## The density of Ca3Ga (Fm-3m) as a function of pressure: work so far

The question for Ca3Ga (Fm-3m) is at which pressure its density reaches 2.77 g/cm³, within 0.02 g/cm³. We answer it with r2SCAN calculations in GPAW. The available settings are 0, 2, 4 and 6 GPa, and any answer must come from this list.

At 0 GPa, the starting point, the result is 2.60 g/cm³.

Our current value was too low. Physics helps here: pressure raises the density. That fixes the side of the next setting, 2 GPa, and the run there gave 2.78 g/cm³.

This result is inside the tolerance, so the search is complete.